### Screening of crystals of space group C2 for a target minimum direct gap

Among 11 crystals of space group C2, the aim was to find one with a minimum direct gap of 4.767 eV within 0.100 eV. The minimum direct gap was calculated for one candidate at a time with PBEsol in VASP 6.6.1. Values of the formation energy from earlier calculations are given for all candidates in the table that follows.

\begin{tabular}{lr}
\hline
candidate & formation energy (eV/atom) \\
\hline
Si6GeSnO16 & -2.537 \\
ScIn3Bi2N6 & 0.030 \\
HfSi4GeO12 & -2.745 \\
BaLaBiH8 & -0.149 \\
Pb3P2O8 & -1.964 \\
Al3InSb2As2 & -0.223 \\
Nb2ZnCdO7 & -2.202 \\
GaPSe2S2 & -0.344 \\
B5Sb2AsN2 & 0.236 \\
KCuH2O2 & -0.996 \\
Li6HS2Cl & -1.121 \\
\hline
\end{tabular}

Candidates were selected using the trend found earlier for crystals of space group C2: a higher formation energy mostly came with a smaller minimum direct gap. The search began with GaPSe2S2, which gave 1.813 eV. As the last result was too low, the search moved to a lower formation energy and took Si6GeSnO16 (−2.537 eV/atom), giving 3.908 eV. The value was below the target. A crystal with a lower formation energy, HfSi4GeO12 at −2.745 eV/atom, was calculated next and yielded 4.808 eV. This crystal was therefore the one sought, and the search ended.